At which pressure does the volume per atom of MoN (P6_3/mmc) reach 9.60 Å³, within 0.02 Å³? To answer this, calculations with PET-OMAD-S in UPET are run at several settings. In answering it, we can draw only on calculations at 0, 4, 8 and 12 GPa, the settings at which runs are possible.

The first run, at 0 GPa, gives 9.81 Å³.

The result up to this point is too high. It is known that pressure lowers the volume per atom, so the setting has to be shifted accordingly, and with 8 GPa the calculation gives 9.59 Å³.

This meets the target of 9.60 Å³ within the tolerance, and so the search is finished.

An interpolation between the runs places the setting for exactly 9.60 Å³ at about 7.64 GPa.